## Candidates among crystals that contain copper for a set effective hole mass

We want a crystal among 9 crystals that contain copper whose effective hole mass is 2.31 mₑ to within 0.02 mₑ. Each candidate is calculated separately with PBEsol in the unnamed code.

Earlier calculations give the band gap of each candidate:

\begin{tabular}{lrr}
\hline
candidate & structure & band gap (eV) \\
\hline
LiCu7O4 & C2/m & 0.9 \\
LiTa2CuO6 & R-3 & 1.0 \\
Ga2Cu2SeS3 & C2 & 0.6 \\
Cu2GePbS4 & I-4 & 0.5 \\
CdCu2SiSe2S2 & Fmm2 & 0.7 \\
Al2CuAsSe2 & I-4m2 & 0.7 \\
Ga2CuPS2 & I-4m2 & 0.4 \\
KNaY4Cu2S8 & Amm2 & 0.9 \\
Ga2CuAgTe2S2 & C2 & 0.3 \\
\hline
\end{tabular}

Earlier calculations on crystals that contain copper show band gaps and effective hole masses rising mostly together: a larger band gap tends to come with a larger effective hole mass. The search relies on this. The search starts with Ga2CuAgTe2S2, which yields 0.13 mₑ. The result lies below the target. A crystal with a larger band gap comes next, LiCu7O4 (0.9 eV), and gives 0.43 mₑ. Since the value falls short of the target, we pick LiTa2CuO6, with a larger band gap of 1.0 eV. Its result is 2.31 mₑ. The result meets the target, so this crystal ends the search.